## Selection of a crystal with a given maximum zone-centre phonon frequency without LO shift from crystals of four elements

A maximum zone-centre phonon frequency without LO shift of 522.36 cm⁻¹, to within 20.00 cm⁻¹, is sought among 9 crystals of four elements. One candidate at a time is calculated with MACE-MPA-0 in MACE.

In the following table, the volume per atom known from earlier calculations is shown for each candidate.

```json
[
  {"candidate": "Al3GaIn3Sb7", "structure": "R3m", "volume per atom (Å³)": 32.45},
  {"candidate": "MgPbSeC", "structure": "R3m", "volume per atom (Å³)": 23.80},
  {"candidate": "CeTi2Sn2Sb", "structure": "P4mm", "volume per atom (Å³)": 25.52},
  {"candidate": "ScMnBC", "structure": "P4mm", "volume per atom (Å³)": 10.95},
  {"candidate": "CrFe2CoNi8", "structure": "P4/mmm", "volume per atom (Å³)": 11.16},
  {"candidate": "TaNbSiC", "structure": "R3m", "volume per atom (Å³)": 14.27},
  {"candidate": "ScBAsP", "structure": "R3m", "volume per atom (Å³)": 18.38},
  {"candidate": "Ti2MoCN2", "structure": "P-3m1", "volume per atom (Å³)": 9.99},
  {"candidate": "CaEuTi2O6", "structure": "P4/mmm", "volume per atom (Å³)": 12.03}
]
```

In earlier results for crystals of four elements, the volume per atom and the maximum zone-centre phonon frequency without LO shift mostly change in opposite directions: a larger volume per atom is accompanied by a lower maximum zone-centre phonon frequency without LO shift. The choice of candidates follows this trend. For CeTi2Sn2Sb, the first candidate, a maximum zone-centre phonon frequency without LO shift of 190.92 cm⁻¹ is calculated. Since the result is too low, a smaller volume per atom is required. The candidate ScBAsP (18.38 Å³) gives 516.51 cm⁻¹. The crystal sought is ScBAsP, with a value of 516.51 cm⁻¹.